At which biaxial strain in the (0001) plane does the volume per atom of Y2Sc2GaN5 (R3m) reach 11.97 Å³, within 0.04 Å³? We answer this with PBEsol calculations in VASP. The available runs cover -3, -2, -1 and 0 % and no other settings.

The first run, at 0 %, gives 12.05 Å³. The current result is too high, and stretching a crystal usually gives it more volume. The next run therefore uses −2 % and yields 11.69 Å³. The target lies between the results at −2 % and 0 %, so the next run uses −1 %, between the two. It gives 11.87 Å³. Between −1 % and 0 % there is no further setting, and the target of 11.97 Å³ sits between their results. Neither is within the tolerance. The search reports 0 % as the closest, at 12.05 Å³, and estimates by a straight line that the target lies near −0.4 %.